**Volume per atom of MoSe2 (P6_3/mmc) as a function of biaxial strain in the (11-20) plane**

At which biaxial strain in the (11-20) plane does the volume per atom of MoSe2 (P6_3/mmc) reach 19.135 Å³, within 0.100 Å³? We answer this with HSE06+D3 calculations in VASP 6.6.1. Settings available for runs: -3, -1.5, 0, +1.5 and +3 %. Intermediate values are not covered.

Starting at +1.5 %, the result is 20.636 Å³. The value so far is too high. Since stretching a crystal usually gives it more volume, the next setting is -1.5 %, which gives 19.593 Å³. A straight line through the two latest runs hits the target near -2.8 %, so the next run is at -3 %. It gives 19.102 Å³. This meets the target of 19.135 Å³ within tolerance, and the search ends after three runs in total.